At what biaxial strain in the (001) plane does the band gap of ScOF (P2_1/c) come to 5.048 eV, within 0.009 eV? To find out, we ran r2SCAN calculations in VASP at several settings. Runs are only possible at the following settings: -1, 0, +1 and +2 %.

At +1 %, the first calculation yields 4.939 eV. That is below the target. To see which way the value moves, we also ran at +2 % and obtained 4.848 eV.

The linear estimate from the last two runs is about -0.2 %. The closest setting we can use is 0 %, which yields 5.024 eV. The last step went the right way but not far enough, so the next run goes further, to -1 %. It gives 5.046 eV. This lies within the tolerance of the target, so the search ends here, after four runs.